Calculations with PET-MAD-S 1.6 in UPET are used to find the pressure at which the density of AlPO4 (I-4) comes to 2.91 g/cm³, allowing a deviation of 0.05 g/cm³. The available settings are restricted to 0, 4, 8 and 12 GPa, and no intermediate values can be computed.

A first calculation at 0 GPa yields 2.18 g/cm³. At this stage the result is too low. It is known that pressure raises the density, and the search therefore moves to 8 GPa, where the value is 2.88 g/cm³. It agrees with the target of 2.91 g/cm³ within the tolerance, which concludes the search.